# Searching among crystals of space group P4/nmm for a target mean nearest-neighbour distance

The search covers 9 crystals of space group P4/nmm, of which one with a mean nearest-neighbour distance of 2.6379 Å, to within 0.0300 Å, is required. Each candidate is calculated individually with vdW-DF-cx in SIESTA 5.4.2. The mean atomic mass of each candidate, already known, is listed in the following table.

| candidate | mean atomic mass (u) |
|---|---|
| ZrPdPb2 | 153.01 |
| RbCdSb | 106.55 |
| PtRu | 148.07 |
| KLiS | 26.03 |
| ZrAuPb2 | 175.65 |
| CaHfN2 | 61.65 |
| GePbO2 | 77.96 |
| YIO | 77.27 |
| SrCdF4 | 46.00 |

The choice is guided by a trend in earlier results for crystals of space group P4/nmm: those with a higher mean atomic mass mostly show a larger mean nearest-neighbour distance. For GePbO2, the first candidate, the calculation yields 2.1990 Å. To raise the result, the search moves to a higher mean atomic mass, selecting PtRu (148.07 u). The value obtained is 2.6516 Å. This crystal thus satisfies the criterion, and the search ends here.